## Searching cadmium-doped crystals for a target substitution energy

Find one of 11 cadmium-doped crystals whose substitution energy is 0.669 eV, within 0.100 eV. You compute the candidates one after another using PBEsol in GPAW.

The following table shows, for each candidate, the distance to the site's neighbours that earlier calculations report.

| candidate | crystal structure | defect | mean distance to neighbours (Å) |
|---|---|---|---|
| ZnGeO3 | R-3 | Cd-doped, cell of 40 atoms | 2.1293 |
| MgZn3O4 | P3m1 | Cd-doped, cell of 32 atoms | 2.1445 |
| Al2AsP | R3m | Cd-doped, cell of 28 atoms | 2.5562 |
| NaZnH3 | cubic perovskite | Cd-doped, cell of 40 atoms | 2.6029 |
| Li | R-3m | Cd-doped, cell of 48 atoms | 2.9738 |
| LiAuSn2 | P-3m1 | Cd-doped, cell of 36 atoms | 2.9490 |
| Na2S | Pnma | Cd-doped, cell of 24 atoms | 2.7667 |
| Li5Tl2 | R-3m | Cd-doped, cell of 28 atoms | 3.0637 |
| ZnS | P6_3mc | Cd-doped, cell of 32 atoms | 2.4678 |
| AlN | zinc blende | Cd-doped, cell of 54 atoms | 2.1422 |
| GaAlSb2 | R3m | Cd-doped, cell of 28 atoms | 2.7408 |

For cadmium-doped crystals, previous calculations show that distance to the site's neighbours and substitution energy mostly move in opposite directions. A larger distance to the site's neighbours thus points to a lower substitution energy, and we choose accordingly.

The first candidate is Cd-doped Li, and its substitution energy comes out as -0.686 eV.

To raise the value, you take Cd-doped GaAlSb2, with a smaller distance to the site's neighbours (2.7408 Å), and obtain 0.739 eV.

The value is close enough to 0.669 eV, so this crystal is the answer.